We calculate the volume per atom of TiSi2O6 (C2) with PBE in CP2K at several values of the biaxial strain in the (001) plane, and stop when it reaches 14.79 Å³ within 0.04 Å³. At present the workflow accepts just the settings -3, -2, -1 and 0 %.

We start at 0 % and get 15.07 Å³.

The current value is too high, and stretching a crystal usually gives it more volume. The next run therefore uses −1 % and returns 14.79 Å³. That meets the tolerance, and the search for 14.79 Å³ ends here.